For Ba2HfTiO6 (P4/mmm), we vary the biaxial strain in the (100) plane until the in-plane stress matches -12.6 GPa to within 1.0 GPa, calculated with r2SCAN in VASP 6.6.1. The accessible settings are restricted to -3, -1.5, +1.5 and +3 %.

At -1.5 %, the initial calculation yields -5.9 GPa.

The value obtained so far is too high. It is known that more stretching needs more tensile stress, so the search moves to -3 % and obtains -12.7 GPa.

No further adjustment is required, as this result meets the tolerance.

An interpolation between runs gives about -2.98 % for exactly -12.6 GPa.